Calculations with PBEsol+D3(BJ) in VASP are used, one candidate at a time, to find which of 11 crystals of two elements has a minimum direct gap of 4.526 eV to within 0.200 eV. From earlier calculations, the mean nearest-neighbour distance is available for every candidate. These values appear in the table that follows.

```
candidate,mean nearest-neighbour distance (Å)
MgSe (rock salt),2.687
Si3N4 (P6_3/m),1.729
GeO2 (R32),1.768
GeO2 (P3_121),1.749
CO2 (I-4m2),1.392
GaSe (P6_3/mmc),2.428
CdSe (wurtzite),2.609
CO2 (R32),1.387
NaCl (rock salt),2.745
CO2 (Pnma),1.173
ZnS (wurtzite),2.299
```

Within crystals of two elements, earlier results show that the minimum direct gap is mostly smaller where the mean nearest-neighbour distance is larger. This tendency guides the selection. The first candidate is ZnS, with a minimum direct gap of 2.276 eV. With the value too low, GeO2 (R32) follows, having a smaller mean nearest-neighbour distance of 1.768 Å. It gives 3.042 eV. Next comes CO2 (I-4m2), chosen for its smaller mean nearest-neighbour distance of 1.392 Å because the last result was too low, and it yields 8.004 eV. According to a linear estimate from the last two results, the target lies at a mean nearest-neighbour distance of about 1.656 Å. Among those left, Si3N4 is nearest (1.729 Å) and gives 4.421 eV. This crystal is therefore the one that was sought.